Among 11 crystals that contain titanium, is there one whose density comes to 6.63 g/cm³, within 0.10 g/cm³? The density of each candidate is worked out in turn, using PET-OMat-S in UPET 0.3.1. What we do know beforehand is the mean atomic mass of every candidate, as follows.

| candidate | structure | mean atomic mass (u) |
|---|---|---|
| TiTaO4 | P-4m2 | 48.80 |
| TiGe2 | Fddd | 64.38 |
| CaTiO3 | I4/mcm | 27.19 |
| TiV3Co8 | P-4m2 | 56.01 |
| ZrHfTi4N6 | P3m1 | 45.44 |
| TiAl2Ag | P-6m2 | 52.43 |
| TiNi2PtSi4 | Pm | 59.08 |
| La2MgTiO6 | R-3 | 44.60 |
| TiCrAlC | P-3m1 | 34.71 |
| TiNi2WSi4 | P2/m | 57.68 |
| Ti3Ru2Mo | P4/mmm | 73.62 |

Looking at earlier results for crystals that contain titanium, a higher mean atomic mass generally comes with a higher density. This trend, limited to crystals that contain titanium, shapes the search. The search opens with CaTiO3, and the result is 3.93 g/cm³. To bring the value up, the next choice has a higher mean atomic mass: TiAl2Ag, at 52.43 u, giving 5.23 g/cm³. The last result is too low. Going to a higher mean atomic mass means TiGe2, with 64.38 u, and its result is 6.60 g/cm³. That settles it: this is the crystal that meets the target of 6.63 g/cm³.